The question was at which strain along [0001] under uniaxial stress the mean nearest-neighbour distance of ZnCdSe2 (P3m1) reached 2.5154 Å, within 0.0004 Å. We answered it with PET-MAD-S 1.6 calculations in UPET. Runs were possible only at 0, +0.5, +1 and +1.5 %.

First we tried 0 %. That gave 2.5071 Å. We had a value that was too low. The physics was clear: stretching a crystal usually moves its atoms apart. So +0.5 % came next. Its result was 2.5095 Å. A linear estimate put the target at about +1.73 %. The next run used +1.5 %, the nearest setting. Result: 2.5152 Å. The result was close enough to the target of 2.5154 Å. The search ended after three runs.